For 14 crystals of space group I4mm, the question is which one reaches a maximum zone-centre phonon frequency without LO shift of 285.32 cm⁻¹ within 20.00 cm⁻¹. One candidate after another is calculated with PET-OMat-S, using UPET 0.3.1.

Each candidate's volume per atom, from earlier calculations, appears in the table below.

| candidate | volume per atom (Å³) |
|---|---|
| W3MoO12 | 14.32 |
| CoNiRuSi6 | 13.79 |
| Fe2Co3Ni2 | 11.08 |
| LaNi2SnPb | 21.85 |
| TiTaWC3 | 10.66 |
| HfCrRuN3 | 10.34 |
| CoPdRuSi6 | 14.71 |
| DyCo2GeSn | 17.67 |
| SrAg2BiP | 24.76 |
| YSc3In3N7 | 12.68 |
| SmInRh2Bi | 23.01 |
| Ta2NbSiC2 | 14.17 |
| CoNiRu | 11.78 |
| CoPtRuSi6 | 14.75 |

Earlier results for crystals of space group I4mm show that those with a larger volume per atom mostly have a lower maximum zone-centre phonon frequency without LO shift, and this guides the choice.

For the first candidate, W3MoO12, the maximum zone-centre phonon frequency without LO shift comes out as 996.05 cm⁻¹. Too high a result leads to SmInRh2Bi, a candidate with a larger volume per atom (23.01 Å³). The calculation gives 219.22 cm⁻¹. The last two results, on a straight line, point to a volume per atom near 22.27 Å³. Among the candidates not yet calculated, LaNi2SnPb (21.85 Å³) lies nearest and gives 224.39 cm⁻¹. Because the last result is too low, CoPtRuSi6 is chosen next for its smaller volume per atom, 14.75 Å³. It yields 359.63 cm⁻¹. Joining the last two results by a straight line gives a volume per atom of roughly 18.65 Å³ for the target. With a volume per atom of 17.67 Å³, DyCo2GeSn is the closest of those left, and its result is 291.39 cm⁻¹. With a result of 291.39 cm⁻¹, DyCo2GeSn meets the target of 285.32 cm⁻¹, and the search ends after five runs.